The following question is considered: which of 11 crystals of space group P-4m2 that contain carbon has a density of 6.1 g/cm³, within 0.2 g/cm³? The density is obtained with PBE in VASP 6.6.1, one candidate after another.

The candidates are listed below together with their mean atomic mass, which is already known.

\begin{tabular}{lr}
\hline
candidate & mean atomic mass (u) \\
\hline
Si5C3 & 22.1 \\
BC7 & 11.9 \\
Nb2B3C & 38.4 \\
Sr2WPb3C2 & 125.6 \\
C & 12.0 \\
LaMoC2 & 64.7 \\
Si3C & 24.1 \\
SiC3 & 16.0 \\
W2C3 & 80.7 \\
As2CO3 & 35.0 \\
Sn2C3 & 54.7 \\
\hline
\end{tabular}

In earlier results for crystals of space group P-4m2 that contain carbon, the density mostly rises with the mean atomic mass, a higher mean atomic mass going with a higher density. This trend guides the selection.

The calculation is first performed for BC7, yielding a density of 3.3 g/cm³. This result is too low, so a crystal with a higher mean atomic mass is taken next: Nb2B3C, with a mean atomic mass of 38.4 u. It gives 6.3 g/cm³. The target of 6.1 g/cm³ is met within the tolerance, and the search among the crystals ends here.